Calculations at the PET-OMAD-S level in UPET were used to locate the share of As replaced by P at which AlGaIn2As4 (Cm) attains a bulk modulus of 69.0 GPa, to within 0.7 GPa. Runs can be carried out only at 0, 25, 75 and 100 %, with no intermediate settings.

A first calculation at 25 % gives a value of 61.6 GPa. This falls below the target, so a second run at 100 % was needed to see which way to proceed, and it gives 72.2 GPa. According to a linear estimate from the last two runs, the target is reached at about 77 %. At 75 %, the closest available setting, we find 68.6 GPa. This value is within the tolerance, so the search ends after three runs.